The biaxial strain in the (001) plane at which W3MoO12 (Pmm2) reaches a target mean nearest-neighbour distance

We look for the biaxial strain in the (001) plane that brings the mean nearest-neighbour distance of W3MoO12 (Pmm2) to 1.823 Å within 0.002 Å, using WC in SIESTA 5.4.2. Only -2.4, -1.6, -0.8 and 0 % are available as settings for the runs.

We begin with 0 %. The result is 1.828 Å. The current result is too high. We use the fact that stretching a crystal usually moves its atoms apart and choose -0.8 % as the next setting. This run gives 1.820 Å. The search ends without a match. Settings -0.8 % and 0 % lie next to each other and enclose the target 1.823 Å, yet both miss the tolerance. We report -0.8 % as the closest, at 1.820 Å, and estimate by linear interpolation that the target corresponds to about -0.50 %.